One candidate at a time, TASK calculations in GPAW give the minimum direct gap of 13 crystals that contain copper, until one reaches 0.803 eV within 0.070 eV. These calculations start from structures relaxed with another method, PBEsol. Each candidate's mean atomic mass is available in advance and appears in the table below.

```
candidate	structure	mean atomic mass (u)
GaCuS2	I-42d	49.3
CuInS2	I-42d	60.6
CuBS2	I-42d	34.6
AlGaCu2O4	Pnnm	36.0
VCu3Te4	P-43m	94.0
InCuTe2	I-42d	108.4
Rb2CuSbCl6	P-3m1	56.9
VCu3Se4	P-43m	69.7
Cu2O	Pn-3m	47.7
K2LaCuCl6	Fm-3m	49.3
ScGaCu2O4	P-3m1	38.2
NaLi2CuO2	I4mm	22.1
CuBr	zinc blende	71.7
```

In crystals that contain copper, the minimum direct gap is mostly smaller when the mean atomic mass is higher, as earlier results show. The search uses this trend to pick candidates. The first run, for ScGaCu2O4, yields a minimum direct gap of 2.415 eV. With the value too high, CuBr follows, with a higher mean atomic mass of 71.7 u. It yields 1.707 eV. Since the value is above the target, a crystal with a higher mean atomic mass is chosen next. This is VCu3Te4, at 94.0 u, and it gives 1.179 eV. To lower the result, the search moves to a higher mean atomic mass, choosing InCuTe2 (108.4 u). Its result is 0.830 eV. This crystal meets the target of 0.803 eV, found after four runs.